Adjusting share of Zr replaced by Hf to reach a target mean nearest-neighbour distance in Zr2Ga (I4/mcm)

Target for this search: a mean nearest-neighbour distance of 2.759 Å for Zr2Ga (I4/mcm), within 0.002 Å, set by choosing the share of Zr replaced by Hf. The runs are done with PET-OMAD-S in UPET. The available settings are 0, 25, 50, 75 and 100 %, and runs at settings in between are not possible.

At 0 %, the first result is 2.799 Å. Starting from an end setting gave a result that is too high. The search therefore proceeds in the one direction left open, to 25 %, where the result is 2.784 Å.

Next, 75 % is chosen as the setting nearest to 67 %, where a straight line through the last two runs meets the target. It gives 2.767 Å. Following a linear estimate from the last two results, the target lies near 99 %, so the next run is at 100 %. It gives 2.759 Å. This lies within the tolerance, so the search ends here.